Target: a minimum direct gap of 1.5 eV, within 0.1 eV. Candidates: 10 crystals of four elements. Method: r2SCANh in VASP, one candidate per run. The structures used here come from a prior relaxation with PBEsol. Known beforehand for all candidates is the mean atomic mass, given here:

| candidate | mean atomic mass (u) |
|---|---|
| Zn3TeSeS (P3m1) | 72.46 |
| ScAlInN3 (P3m1) | 38.13 |
| MgZnPI (P3m1) | 61.89 |
| SrTi2PbO6 (I4mm) | 48.65 |
| MgGaInO4 (R3m) | 38.98 |
| MgZnBiI (P3m1) | 106.39 |
| MgZnSbI (P3m1) | 84.59 |
| MgZnAsI (P3m1) | 72.88 |
| GaInAsP (P3m1) | 72.61 |
| Li2VCuS4 (P-42m) | 32.08 |

The search is guided by earlier results for crystals of four elements, in which a higher mean atomic mass mostly came with a smaller minimum direct gap.

The first candidate is MgZnSbI. Its minimum direct gap comes out as 0.6 eV.

Below target, so the next candidate is Zn3TeSeS, with a lower mean atomic mass of 72.46 u. It gives 1.5 eV.

With this result inside the tolerance, the crystal is identified and the search is complete after two runs.